The task is to find the strain along [0001] under uniaxial stress at which Zr3TaAl2C2 (P3m1) has a volume per atom of 16.590 Å³, within 0.008 Å³. I use CHGNet 0.3.0 calculations in the chgnet package for it. Keep in mind that the setup allows -1.5, -0.75, 0, +0.75 and +1.5 % and nothing else.

My first run is at −0.75 %. It gives 16.474 Å³. So far the value comes out too low. I choose +0.75 % next because stretching a crystal usually gives it more volume, and it gives 16.550 Å³. From the last two runs, a linear estimate gives about +1.54 %. The nearest available setting is +1.5 %, and there I get 16.590 Å³. This meets the target 16.590 Å³ within the tolerance, so no further runs are needed.